The question is which of 8 crystals of space group I4/mmm has a maximum zone-centre phonon frequency without LO shift of 704 cm⁻¹, within 20 cm⁻¹. I calculated candidates one at a time using MACE-MPA-0 in MACE 0.3.16. I collected the volume per atom of the candidates from earlier calculations in this table:

```
candidate      volume per atom (Å³)
Y2NiO4                        12.15
LiReBiSb                      22.25
V7Mn                          12.94
Ba2Sc2CuO6                    15.27
Ta2AlRuPb4O12                 13.02
NbGa3                         15.77
Sc4Sb2O                       20.02
TiGe2O6                        9.29
```

The choice follows a trend seen earlier among crystals of space group I4/mmm, where a larger volume per atom mostly goes with a lower maximum zone-centre phonon frequency without LO shift. I started with Y2NiO4, which gives 756 cm⁻¹. That is too high, so next is a crystal with a larger volume per atom: Ta2AlRuPb4O12, with 13.02 Å³. It gives 827 cm⁻¹. For Ta2AlRuPb4O12 the value went the wrong way despite its volume per atom. The rule of thumb does not hold every time, and I carried on. Since the result is above the target, I picked Ba2Sc2CuO6, with a larger volume per atom of 15.27 Å³. Its result is 706 cm⁻¹. That matches the target of 704 cm⁻¹ within the tolerance, so this crystal is the one, found after three runs.